Using RPBE in SIESTA, I searched for the share of Ni replaced by Pd at which the density of NiPtSi2 (Pm) equals 9.095 g/cm³, within a tolerance of 0.020 g/cm³. Please keep in mind that the runs are restricted to 0, 25, 50, 75 and 100 %.

The calculation at 50 %, the first of the series, gave 9.341 g/cm³. The result is too high, but a single run cannot indicate the direction. A second run at 100 % gave 9.561 g/cm³. This step went in the wrong direction, so I tried 0 % on the other side. The result was 9.098 g/cm³. As this is within the tolerance, no further runs were needed. The search took three runs in total.